### Screening crystals that contain niobium by formation energy

Question: which of 12 crystals that contain niobium has a formation energy of −0.488 eV/atom, within 0.100 eV/atom? We calculate the formation energy with PBEsol in VASP 6.6.1, one candidate at a time.

The mean atomic mass is known for all candidates. Here it is:

| candidate | structure | mean atomic mass (u) |
|---|---|---|
| NbVO5 | Cm | 32 |
| KNaNb2O6 | R3 | 34 |
| TiNb3O8 | Immm | 38 |
| Sr3HfNb2O9 | P4/mmm | 51 |
| Ta3Nb4C7 | C2/m | 71 |
| HfTi2Nb3C3N3 | Cm | 53 |
| ZrTiNb2O8 | Pm | 38 |
| TiNbV2O8 | Pm | 31 |
| ZrHfNb4N6 | C2/m | 60 |
| TaNbPN | P1 | 80 |
| Nb2CoCu | Pm | 77 |
| LiNbO3 | cubic perovskite | 30 |

Earlier results on crystals that contain niobium link the two properties. Where the mean atomic mass is higher, the formation energy is mostly higher as well, and this guides which candidate to try. Starting with ZrTiNb2O8, we get a formation energy of −2.932 eV/atom. Since that is too low, we pick a crystal with a higher mean atomic mass, namely Nb2CoCu at 77 u. It gives −0.001 eV/atom. Linear estimate from the last two results: a mean atomic mass of about 71 u. The closest remaining candidate is Ta3Nb4C7 (71 u). Result: −0.658 eV/atom. After three runs, the search ends without a match. The rule behind the search, together with the results, puts the mean atomic mass of the wanted crystal between 71 u and 77 u, and no candidate we have not yet tried lies in that interval. The nearest result was for Ta3Nb4C7, with −0.658 eV/atom.